Among 11 crystals of space group R-3m, find one with a band gap of 0.74 eV to within 0.09 eV. Each candidate needs its own LDA calculation in GPAW. The geometries come from an earlier relaxation with PBEsol. For each candidate we already have the mean atomic mass:

| candidate | mean atomic mass (u) |
|---|---|
| NaCoO2 | 28 |
| ZnSiN2 | 30 |
| K4ZnP2 | 41 |
| Co3PtSiS2 | 66 |
| Bi | 209 |
| Si5GeN8 | 23 |
| ZnPbTe2 | 132 |
| NiCu | 61 |
| Co3PtGeS2 | 73 |
| MgHgO2 | 64 |
| Cs4HgP2 | 113 |

We use a rule from earlier results for crystals of space group R-3m. A higher mean atomic mass usually comes with a smaller band gap. This guides the choice.

The first candidate is Bi. Its band gap comes out at 0.00 eV. This is below the target. Next comes ZnPbTe2, whose mean atomic mass is lower: 132 u. It gives 0.00 eV. That is too low. So we pick a crystal with a lower mean atomic mass: Co3PtGeS2, whose mean atomic mass is 73 u. It gives 0.00 eV. The value falls short. We choose NaCoO2 next, since its mean atomic mass, 28 u, is lower. It gives 0.75 eV. This is the crystal we were looking for.